For UWB4 (Cmmm), the mean nearest-neighbour distance depends on biaxial strain in the (001) plane. Which value gives 2.0026 Å, within 0.0010 Å? PBEsol calculations in the unnamed code decide. We may pick from 0, +1, +2 and +3 %. No other setting can be run.

We start at 0 %. The result is 1.9833 Å. We know that stretching a crystal usually moves its atoms apart. The current value is too low. This points to +2 % as the next setting. The result is 1.9997 Å.

That step went the right way, but not far enough. So +3 %, further on, comes next. It gives 2.0030 Å. This is within the tolerance. The search ends. Between the runs, an interpolation puts exactly 2.0026 Å at about +2.88 %.

All runs so far appear in the next table. They are given in the order in which they were made.

```
strain (%)  mean nearest-neighbour distance (Å)
0                                        1.9833
2                                        1.9997
3                                        2.0030
```